Wanted is the share of N replaced by C at which the density of HfN (rock salt) comes to 14.046 g/cm³, give or take 0.060 g/cm³. The answer comes from calculations with LDA in VASP 6.6.1. Runs are possible only at 0, 25, 50, 75 and 100 %.

The first run, at 50 %, gives 13.756 g/cm³. The result lies below the target. The direction is not yet known from a single run. A second run at 75 % gives 13.461 g/cm³. A linear estimate from the last two runs puts the target at about 25 %. The closest setting on offer is 25 %. It gives 14.065 g/cm³. This is within the tolerance of the target. The search ends with three runs in total.

Below is every run from this search, earliest first.

```
share replaced (%)  density (g/cm³)
50                           13.756
75                           13.461
25                           14.065
```